At which share of Zn replaced by Mg does the formation energy of Zn2SiGeN4 (P2_1) reach -0.871 eV/atom, within 0.020 eV/atom? We answer this with LDA calculations in CP2K 2026.2. We can only run the calculations at 0, 25, 75 and 100 %.

At 75 %, the first result is -1.117 eV/atom. That is too low. One run does not show which way to go, so a second run follows at 25 %. It gives -0.947 eV/atom.

The linear estimate from the last two runs puts the target near 3 %. We run at 0 %, the closest setting available, and get -0.860 eV/atom. This is within the tolerance, so the search ends here.

Below is the full list of runs, kept in the order in which they were done.

```
share replaced (%)  formation energy (eV/atom)
75                                      -1.117
25                                      -0.947
0                                       -0.860
```